Tuning the Fermi velocity of TiRu2Mo (P4/mmm) by strain along [001] under uniaxial stress

For TiRu2Mo (P4/mmm), the question was at which strain along [001] under uniaxial stress its Fermi velocity would equal 4.475 ×10⁵ m/s, to within 0.010 ×10⁵ m/s. Runs with PBE in GPAW were made to answer it. Runs could be performed only at 0, +1, +2 and +3 %.

A first run was made at 0 % and gave 4.205 ×10⁵ m/s. At the outermost setting the value was too low. This left the settings on one side only, and of these +1 % was taken next. It gave 4.309 ×10⁵ m/s. Drawing a straight line through the last two results placed the target near +2.6 %. The closest setting available was +3 %, and it gave 4.472 ×10⁵ m/s. This met the target within the tolerance, which concluded the search.